We seek the biaxial strain in the (0001) plane at which LiAlO2 (R-3m) has a maximum zone-centre phonon frequency without LO shift of 700 cm⁻¹. A deviation of 3 cm⁻¹ is accepted. The maximum zone-centre phonon frequency without LO shift is calculated with PBEsol, using the unnamed plane-wave code. Calculations are available only at the following settings: -2.4, -1.2, 0, +1.2 and +2.4 %.

At 0 %, the starting point, the value is 716 cm⁻¹. So far the value is too high. To learn which way to go, we calculate at +2.4 % as well. This gives 686 cm⁻¹. A linear estimate from the last two results points to about +1.3 %. We take the closest setting, +1.2 %, and obtain 701 cm⁻¹. The result is close enough to 700 cm⁻¹. The search is complete after three runs.